Data on ScNbPS2 (R3m): biaxial strain in the (0001) plane and the resulting volume per atom

The volume per atom of ScNbPS2 (R3m) is to be brought to 18.32 Å³, within 0.02 Å³, by adjusting the biaxial strain in the (0001) plane. Each setting is calculated with PBE+D3(BJ) using VASP. Calculations are available only at the following settings: -1.5, -1, -0.5 and 0 %.

The search begins at −0.5 %, which gives 18.45 Å³. It is known that stretching a crystal usually gives it more volume. With the current value too high, the next run therefore uses −1.5 % and returns 18.19 Å³.

On a straight line through the two latest runs, the target falls at about −1.00 %. At −1 %, the nearest setting, the value is 18.32 Å³. The result agrees with the target of 18.32 Å³ within the tolerance, so the search stops here.